## Finding the pressure that gives WSiO5 (I4mm) the wanted volume per atom

We look for the pressure that brings the volume per atom of WSiO5 (I4mm) to 14.5 Å³, with a tolerance of 0.1 Å³. The calculations use PET-OMat-S as implemented in UPET. Runs are only possible at the following settings: 0, 5, 10, 15 and 20 GPa.

Our first run is at 20 GPa and gives 13.4 Å³. So far the value is too low. Since pressure lowers the volume per atom, the next run moves to the side that this points to, with 10 GPa, and gives 14.3 Å³. The step helped, though not enough. Continuing to 5 GPa gives 14.8 Å³. Between 5 GPa and 10 GPa, which sit next to each other among the available settings, the result crosses the target of 14.5 Å³. Neither one falls within the tolerance, though, so the search stops without a match. 10 GPa comes closest with 14.3 Å³, and a straight line between the two would hit the target near 8.0 GPa.